We sought the pressure at which the lattice parameter c of Zn2SeS (P3m1) reaches 12.762 Å, within 0.009 Å. The lattice parameter c was calculated with PBE in the unnamed code. Only 0, 1, 2 and 3 GPa are available as settings for the runs.

The first run, at 0 GPa, gives 12.936 Å. It is known that pressure usually shortens the lattice parameters. The result so far was too high, so the next setting was 2 GPa. This gave 12.813 Å. From a straight line through the last two results, the target lies at about 2.8 GPa. At 3 GPa, the closest setting, the value is 12.757 Å. This is within the tolerance, and the search ends.